### Search over biaxial strain in the (0001) plane for a chosen minimum direct gap of GaBP2 (P3m1)

I looked for the biaxial strain in the (0001) plane that gives GaBP2 (P3m1) a minimum direct gap of 1.52 eV, allowing 0.02 eV either way. The calculations use G0W0@PBEsol in VASP. The crystal structures were relaxed beforehand with PBEsol, not with the method used here. The available runs cover -1, 0, +1 and +2 % and nothing in between.

I start at 0 % and get 1.74 eV. The value is too high. With a single run I cannot tell the direction, so I make a second run at -1 %, which gives 1.85 eV. From a straight line through the last two runs I expect the target near +2.0 %, so I go to +2 %, the closest available. The result is 1.53 eV. This lies close enough to the target of 1.52 eV, and I stopped after three runs.

Below is the full set of runs mentioned above, from first to last.

| strain (%) | minimum direct gap (eV) |
|---|---|
| 0 | 1.74 |
| -1 | 1.85 |
| 2 | 1.53 |